Among 11 crystals of space group R3m, I looked for one with a minimum optical phonon frequency of 34 cm⁻¹ to within 2 cm⁻¹, running PBE in the unnamed code on one candidate after the other. The mean atomic mass is already known for every candidate and is listed below.

```
candidate  mean atomic mass (u)
Ti4SeS7                    41.2
CdSnTeS                    97.7
Ga2In3N5                   55.4
Ga2CO                      41.9
ZrAgS2                     65.8
Si9Ge5                     44.0
ZnAlInO4                   38.7
SiGe                       50.4
In3BAs2P2                  70.9
In5AsP4                    77.3
MgCdTe2                    98.0
```

Earlier results for crystals of space group R3m show that those with a higher mean atomic mass mostly have a lower minimum optical phonon frequency. That guides the choice of the next candidate. For ZnAlInO4, the first candidate, the result is 92 cm⁻¹. The last result lies above the target. Going to a higher mean atomic mass, the choice is MgCdTe2 with 98.0 u, giving 34 cm⁻¹. That is within the tolerance, so this crystal is the one being looked for.